Out of 11 crystals of four elements, which one has a volume per atom of 11.33 Å³ (within 0.60 Å³)? To find out, we calculated the volume per atom for the candidates one after the other, using HSE06 in VASP 6.6.1.

The table below lists the mean atomic mass of each candidate, which we already know.

| candidate | structure | mean atomic mass (u) |
|---|---|---|
| Sc3In3WO12 | R3 | 45 |
| MgVSbO6 | Cm | 33 |
| TiCu2HgS4 | I-42m | 63 |
| Zr2Hf2SeS7 | Cm | 70 |
| CdCu2SnS4 | I-42m | 61 |
| MgCd3Se2S2 | R3m | 73 |
| AlCdAsSe | R3m | 73 |
| AlCd2AgS4 | I-42m | 61 |
| ZnSiSbAs | Pc | 73 |
| AlGa3Ag4Te8 | C2 | 106 |
| Sr2AgAuO4 | C2/m | 68 |

Among crystals of four elements, earlier results show that a larger volume per atom is mostly found where the mean atomic mass is higher. This guided our choice. For Zr2Hf2SeS7, our first candidate, we get a volume per atom of 23.66 Å³. This is higher than we want, so we went to MgVSbO6, whose mean atomic mass of 33 u is lower. We get 11.70 Å³. This matches 11.33 Å³ within the tolerance, so the search is over.